Finding the pressure at which NiCuRu (Imm2) reaches a target density of states near the Fermi level

The task is to bring the density of states near the Fermi level of NiCuRu (Imm2) to 1.503 states/eV per atom, within 0.004 states/eV per atom, by changing the pressure. Each run is a WC calculation in Elk 10.4.9. The crystal structures were relaxed beforehand with r2SCAN. Only a fixed set of settings can be used. These are 0, 2.5, 5, 7.5 and 10 GPa.

At 0 GPa, the first run gives 1.525 states/eV per atom. The first run already sat at an end of the range and came out too high. So the search can only move in one direction. We try 5 GPa next. It gives 1.478 states/eV per atom.

A linear estimate puts the target at about 2.3 GPa. We choose the nearest setting, 2.5 GPa. The run gives 1.501 states/eV per atom. It is within the tolerance. So three runs were enough to reach the target.

All runs described above are listed here in order.

| pressure (GPa) | DOS within 0.2 eV of the Fermi level (states/eV per atom) |
|---|---|
| 0 | 1.525 |
| 5 | 1.478 |
| 2.5 | 1.501 |